Calculations with LDA, carried out in SIESTA, were used to determine the biaxial strain in the (001) plane at which the minimum direct gap of GaInO3 (C2/m) equals 1.410 eV within 0.020 eV. Before the present calculations, each structure was relaxed with PBEsol. The search is restricted to the computed settings, namely -0.8, 0, +0.8 and +1.6 %.

At 0 %, the initial calculation yields 1.516 eV. The value is higher than required. A second run, at -0.8 %, is needed to see which way it changes, and it gives 1.625 eV.

From the last two points, a linear estimate puts the target at roughly +0.78 %. The nearest setting is +0.8 %, where the result is 1.401 eV. The result is close enough to 1.410 eV, so no further runs are needed. The search took three runs.